At which biaxial strain in its plane does the mean nearest-neighbour distance of ZrPbBr6 (single layer) reach 2.6642 Å, within 0.0007 Å? We answer this with PET-OMAD-S calculations in UPET 0.3.1. Only the settings -3, -1.5, 0, +1.5 and +3 % are available, so the search is limited to these values.

First setting: +3 %. Result: 2.6777 Å.

The value so far is too high. Since stretching a crystal usually moves its atoms apart, we move to 0 %, which gives 2.6695 Å.

A straight line through the last two runs reaches the target at about -1.9 %. The nearest available setting is -1.5 %, which gives 2.6665 Å.

The linear estimate from the last two runs puts the target near -2.6 %. We run at -3 %, the closest setting available, and get 2.6640 Å.

This meets the target of 2.6642 Å within the tolerance. The search is complete.